## Target minimum direct gap within crystals that contain magnesium

Task: among 13 crystals that contain magnesium, find one with a minimum direct gap of 3.41 eV to within 0.10 eV. Candidates are calculated one after another with PBE+D3(BJ) in SIESTA.

Below is the volume per atom per candidate, as found in earlier calculations.

| candidate | volume per atom (Å³) |
|---|---|
| Mg3ZnO4 (Pm-3m) | 9.576 |
| MgSe (wurtzite) | 26.421 |
| MgZn3Te2S2 (P3m1) | 25.102 |
| Mg2SeS (P3m1) | 24.533 |
| Ca2MgF6 (Immm) | 12.591 |
| MgTe (zinc blende) | 33.634 |
| Mg7PbTe2Se6 (Amm2) | 29.654 |
| Mg3As2O8 (P2_1/c) | 13.581 |
| MgZnO2 (P3m1) | 12.108 |
| Mg3Zn2O5 (Immm) | 9.592 |
| MgZn2CdTe4 (Pmm2) | 31.530 |
| MgZnO2 (Pmn2_1) | 12.651 |
| MgCdTeS (P3m1) | 28.930 |

For crystals that contain magnesium, past results show volume per atom and minimum direct gap mostly moving in opposite directions: a larger volume per atom, a smaller minimum direct gap. That steers the search.

Starting with Ca2MgF6: 6.77 eV.

The last result is above the target, so the search moves to a larger volume per atom. MgZn2CdTe4, with 31.530 Å³, gives 1.34 eV.

Going by a linear estimate, the target sits at a volume per atom of about 24.310 Å³. We ran Mg2SeS (24.533 Å³), the closest left, and got 2.87 eV.

Too low, so we chose Mg3As2O8, with a smaller volume per atom of 13.581 Å³. It gives 3.49 eV.

This is the crystal we were looking for, found after four runs.